### Pressure needed to reach a target density in CaInH2N (P-6m2)

For CaInH2N (P-6m2), the question is which pressure gives a density of 3.020 g/cm³, within 0.020 g/cm³. Calculations with rev-vdW-DF2, run in VASP, are used to answer it. The data set covers the settings 0, 1, 2 and 3 GPa and no others.

The first run, at 0 GPa, gives 2.814 g/cm³. The value so far is too low. Since pressure raises the density, the next setting to try is 1 GPa, which gives 3.023 g/cm³. This meets the target within the tolerance, and the search stops after two runs.